The question to be answered is at which strain along [001] under uniaxial stress the minimum direct gap of B2PN (P-4m2) reaches 0.651 eV, within 0.007 eV. It is answered by calculations with PBE in Elk. All structures used here had been relaxed beforehand, with r2SCAN. The settings at which a calculation may be performed are restricted to 0, +1.5, +3 and +4.5 %.

First, the calculation is carried out at +3 %. The result is 0.610 eV. As the result lies too low and one run gives no direction, a second calculation is carried out at 0 %. It yields 0.507 eV. A straight-line estimate from the last two runs gives approximately +4.2 %. The nearest possible setting, +4.5 %, is taken, and a value of 0.651 eV results. This is within the tolerance, and the search is ended.